## Control of the density of ZrTaSiGe (Pmm2) by pressure

The question was at which pressure the density of ZrTaSiGe (Pmm2) comes to 9.6 g/cm³, within 0.1 g/cm³. We answered it with PET-OMAD-S calculations in UPET 0.3.1. The calculations are limited to 0, 4, 8 and 16 GPa.

A first calculation at 0 GPa yielded 9.0 g/cm³. So far the result is too low. It is known that pressure raises the density. The search therefore moves to 4 GPa. There the value is 9.3 g/cm³. A linear estimate from the last two runs places the target near 8.0 GPa. We used the nearest available setting, 8 GPa, and obtained 9.6 g/cm³. This meets the tolerance. In total, the search required three runs.

The following table summarizes every run in the sequence in which it was carried out.

| pressure (GPa) | density (g/cm³) |
|---|---|
| 0 | 9.0 |
| 4 | 9.3 |
| 8 | 9.6 |